The aim is to find, among 9 crystals that contain tantalum, a crystal whose band gap is 3.072 eV, to within 0.200 eV. Candidates are calculated one after the other using HSEsol in VASP 6.6.1. The structures used here come from an earlier relaxation with r2SCAN.

Each candidate's mean atomic mass is already available, as listed here.

<table>
<tr><th>candidate</th><th>mean atomic mass (u)</th></tr>
<tr><td>TaTe4 (P4/mcc)</td><td>138.27</td></tr>
<tr><td>TaPd (P4/mmm)</td><td>143.69</td></tr>
<tr><td>Ba2LaTaO6 (R-3)</td><td>69.05</td></tr>
<tr><td>ScTaO4 (C2/m)</td><td>48.32</td></tr>
<tr><td>Ta3VO10 (Amm2)</td><td>53.84</td></tr>
<tr><td>TaNO (P2_1/c)</td><td>70.32</td></tr>
<tr><td>TaPt (P4/mmm)</td><td>188.01</td></tr>
<tr><td>TaPb2BiO6 (Pmm2)</td><td>90.03</td></tr>
<tr><td>TaNbN2 (Imm2)</td><td>75.47</td></tr>
</table>

Earlier results for crystals that contain tantalum show that those with a higher mean atomic mass mostly have a smaller band gap, which helps guide the choice.

The first crystal calculated is TaPb2BiO6. Its band gap is 2.217 eV. That is below the target. Next comes TaNO, with a lower mean atomic mass of 70.32 u, and it gives 3.026 eV. That matches 3.072 eV within the tolerance, so this crystal is the one sought, found after two runs.